The density of Zr2CrMo5N8 (P2/m) as a function of biaxial strain in the (001) plane

Calculations with PBEsol in VASP serve to find the biaxial strain in the (001) plane that brings the density of Zr2CrMo5N8 (P2/m) to 8.210 g/cm³, to within 0.020 g/cm³. Calculations are available only at 0, +1.2, +2.4 and +3.6 %, so the answer must be chosen from these settings.

The first run, at +3.6 %, gives 8.072 g/cm³. Because stretching a crystal usually lowers its density, a value that is too low calls for a move to +2.4 %. That setting gives 8.212 g/cm³. The target of 8.210 g/cm³ is thereby reached within the tolerance, after two runs in total.